**Matching a target ionisation energy within a set of sheets that contain platinum**

Which of 10 sheets that contain platinum has an ionisation energy of 4.70 eV (tolerance 0.06 eV)? Candidates are evaluated sequentially with PBEsol in GPAW 26.7.0.

For each candidate, the band gap is available from earlier calculations and is given in the table below.

| candidate | band gap (eV) |
|---|---|
| PtO2 | 1.709 |
| Pt3SnS8 | 1.269 |
| Pt2SnTe6 | 0.301 |
| Hf2Pt2Se3S5 | 0.882 |
| Pt3Se4S2 | 1.437 |
| ZrPtSn2Se4S4 | 0.570 |
| ZrPtSn2S8 | 1.048 |
| PdPtTe2S2 | 1.089 |
| Pt2SnS6 | 1.447 |
| Pt4SnSe10 | 0.971 |

Candidates are ordered using a trend found earlier for sheets that contain platinum, in which a larger band gap mostly goes with a higher ionisation energy. Starting with ZrPtSn2Se4S4, the ionisation energy is 5.88 eV. The next candidate, Pt2SnTe6, has a smaller band gap of 0.301 eV, chosen because the last result was too high. Its result is 4.68 eV. This crystal meets the criterion. The search ends after two runs.